At which biaxial strain in the (0001) plane does Hf2SeS3 (P3m1) reach a density of 6.809 g/cm³, within 0.030 g/cm³? We answer that by running PBE+D3(BJ) calculations in VASP 6.6.1. We can only run it at -3, -1.5, 0, +1.5 and +3 %, so those are the settings to pick from.

At +3 %, the result is 6.340 g/cm³. We know that stretching a crystal usually lowers its density. With the current value too low, the sensible next step is 0 %, and that gives 6.640 g/cm³. The linear estimate from the last two runs puts the target at about -1.7 %. At -1.5 %, the nearest option, we get 6.806 g/cm³. That's on target: -1.5 % gives 6.806 g/cm³, and it took three runs in total.